Which of the 13 crystals that contain iron has a mean nearest-neighbour distance of 2.5241 Å, within 0.0100 Å? We calculate the mean nearest-neighbour distance of one candidate after another with MACE-MPA-0 in MACE 0.3.16. For each candidate, the mean atomic mass is known in advance, as the following table shows.

```
candidate             mean atomic mass (u)
GaFe2Si (P-6m2)                         52
VFeSb (half-Heusler)                    76
Fe2Ni (I4/mmm)                          57
TaNbAl2Fe4 (R-3m)                       69
MnFe2Ni7Ru2 (Pmmm)                      65
InFe3Rh4 (Pmmm)                         87
InFeCo4NiSb (R-3m)                      73
Fe2NiCuPt4 (Pmma)                      127
SmFeNiSn2 (I-4m2)                      100
MnFe2CoNi8 (Pmm2)                       58
Mg2FeH6 (Fm-3m)                         12
Sc2Hf4FeSb2 (Amm2)                     123
Fe2CoNi2Pt3 (Pmm2)                     109
```

For crystals that contain iron, earlier results indicate that the mean atomic mass and the mean nearest-neighbour distance mostly rise together, with a higher mean atomic mass going with a larger mean nearest-neighbour distance. We let this guide the search.

1. MnFe2CoNi8 is calculated first, and its mean nearest-neighbour distance is 2.4931 Å.
2. That is too low, so the next candidate should have a higher mean atomic mass: MnFe2Ni7Ru2, with 65 u, which gives 2.5230 Å.

This is the crystal we were looking for, so the search ends here after two runs.